The task is to find, among 13 crystals of space group Cmcm that contain oxygen, a crystal whose mean nearest-neighbour distance is 1.9036 Å to within 0.0200 Å. Each candidate is calculated in turn with PBEsol, using GPAW. For each candidate we already know the mean atomic mass, as listed below.

| candidate | mean atomic mass (u) |
|---|---|
| SrTe2O6 | 49 |
| K2PbO3 | 56 |
| NaH2ClO | 15 |
| TaVO5 | 45 |
| Li4GeO4 | 18 |
| NaAuO2 | 63 |
| K2TeOF4 | 37 |
| KAuO2 | 67 |
| Rb2PbO3 | 71 |
| Al2SiO5 | 20 |
| LiTaO3 | 47 |
| K2SeOF4 | 31 |
| NaVNiO4 | 28 |

For crystals of space group Cmcm that contain oxygen, earlier results suggest that a higher mean atomic mass mostly goes with a larger mean nearest-neighbour distance. This trend helps us decide which candidate to try next.

We start with TaVO5, whose mean nearest-neighbour distance comes out as 1.8111 Å. The result lies below the target. Following the rule of thumb, we pick a crystal whose mean atomic mass is higher, namely K2PbO3 (56 u), and obtain 2.2531 Å. A straight line through the last two results puts the target at a mean atomic mass of about 47 u. Nearest remaining: LiTaO3 (47 u), which gives 1.9068 Å. That makes this crystal the one sought, and no further candidates need to be checked.